# Tuning the band gap of PbSbAsO6 (P312) by biaxial strain in the (0001) plane

At what biaxial strain in the (0001) plane does the band gap of PbSbAsO6 (P312) come to 1.405 eV, within 0.020 eV? Calculations with WC in SIESTA will settle this. The calculations are limited to a fixed set of settings, namely -1, 0, +1 and +2 %, and no values in between are available.

A first run at 0 % yields 1.722 eV. The value is above the target. With a single point the direction is not yet known, so a second run follows at -1 %. It gives 1.872 eV. A straight line through the last two runs reaches the target at about +2.1 %. The nearest available setting is +2 %, and it gives 1.410 eV. This is within the tolerance, and the search is complete after three runs.